I want to find which of 11 crystals that contain magnesium has an effective hole mass of 0.458 mₑ, within 0.060 mₑ. I calculate the effective hole mass one candidate at a time with r2SCAN in VASP. Below is the band gap of each candidate, taken from earlier calculations.

| candidate | structure | band gap (eV) |
|---|---|---|
| Mg3Zn4Cd2Se9 | Cm | 1.9 |
| MgCu2GeSe4 | I-42m | 0.5 |
| Na2Mg2SbP | P4mm | 1.3 |
| MgV2O6 | C2/m | 2.9 |
| MgGeSbAs | P-4 | 0.9 |
| MgCdO2 | P4/nmm | 1.3 |
| MgZrAl2O6 | R32 | 4.4 |
| KYMgH6 | P3m1 | 2.3 |
| CaMg2As2 | P-3m1 | 1.7 |
| MgTiO3 | Cm | 3.0 |
| MgZnCdHgTe4 | Aem2 | 1.1 |

I rely on a trend seen in earlier results for crystals that contain magnesium: those with a larger band gap mostly have a larger effective hole mass. Starting with CaMg2As2, I obtain an effective hole mass of 0.285 mₑ. The value falls short, so the next candidate is Mg3Zn4Cd2Se9, with the larger band gap of 1.9 eV. I get 0.351 mₑ. Too low, so I move to a larger band gap and pick KYMgH6 (2.3 eV). The result is 0.432 mₑ. So this is the one, found after three runs.